We want to know at which strain along [010] under uniaxial stress the transverse strain of NbW3Se4S4 (Pm) comes to -0.22 %, allowing 0.03 % either way. r2SCAN+D3(BJ) calculations in VASP will tell us. Keep in mind that runs exist for -1.5, -0.75, +0.75 and +1.5 % only.

The first run, at +0.75 %, gives -0.14 %.

So far the value is too high. Since a crystal that is stretched in one direction usually shrinks across it, the next run uses +1.5 %, which gives -0.29 %. So +0.75 % and +1.5 % bracket the target of -0.22 %, yet neither result is close enough. The nearer one is +1.5 %, giving -0.29 %. If we draw a straight line between the two results, it reaches the target at roughly +1.15 %.